Which of these 8 sheets that contain niobium reaches an in-plane Young's modulus of 73.1 N/m (within 0.9 N/m)? We check one candidate after another with SevenNet-l3i5 calculations in SevenNet 0.13.0. We start from the mean nearest-neighbour distance of the candidates, which earlier calculations have already provided.

```
candidate,mean nearest-neighbour distance (Å)
TaNb3S8,2.48
NbSe2,2.62
NbSbC2,2.11
Ta3NbS8,2.48
TaNbS4,2.48
NbTe2,2.82
NbSeS,2.53
NbS2,2.49
```

For sheets that contain niobium, earlier results suggest that the mean nearest-neighbour distance and the in-plane Young's modulus tend to move in opposite directions: a larger mean nearest-neighbour distance mostly means a lower in-plane Young's modulus. That guides which candidate to try.

The first candidate is NbSeS, and its in-plane Young's modulus comes out as 61.1 N/m. Too low, so the next candidate should have a smaller mean nearest-neighbour distance. We take TaNb3S8 (2.48 Å) and get 72.7 N/m. So this crystal matches within the tolerance, and the search stops here.